The task is to find which of 12 crystals of space group Pnma has a density of states near the Fermi level of 0.42 states/eV per atom, within 0.02 states/eV per atom. The density of states near the Fermi level is calculated for one candidate at a time, with LDA in SIESTA 5.4.2. The structures used here come from an earlier relaxation with PBE.

For every candidate, the mean atomic mass is already known. It is given in the table below.

| candidate | mean atomic mass (u) |
|---|---|
| ZrTe | 109 |
| CrP | 41 |
| PtGe | 134 |
| MnB | 33 |
| RhGe | 88 |
| CoAs | 67 |
| TiSi | 38 |
| TiB | 29 |
| IrSi | 110 |
| TiSe | 63 |
| ZrSi | 60 |
| PdSn | 113 |

For crystals of space group Pnma, earlier results link mean atomic mass and density of states near the Fermi level. A higher value of one mostly comes with a lower value of the other. The choice of candidates follows this.

The first candidate is MnB. Its density of states near the Fermi level comes out as 0.67 states/eV per atom. The result is too high. So the search turns to a higher mean atomic mass. The choice is CoAs, at 67 u. Its result is 0.79 states/eV per atom. The value for CoAs moved away from the target. This shows that the mean atomic mass is only part of the picture. The search proceeds. As the value is above the target, PtGe is tried next, having a higher mean atomic mass (134 u). It yields 0.26 states/eV per atom. The straight line through the last two results points to a mean atomic mass of about 114 u. The next candidate is PdSn, at 113 u. Its value is 0.25 states/eV per atom. The result for PdSn departs from the expected trend. The mean atomic mass does not account for everything. Further candidates follow. We need to bring the value up, so the next crystal should have a lower mean atomic mass. We pick ZrTe (109 u) and get 0.43 states/eV per atom. The result matches the target of 0.42 states/eV per atom within the tolerance. The search ends with this crystal.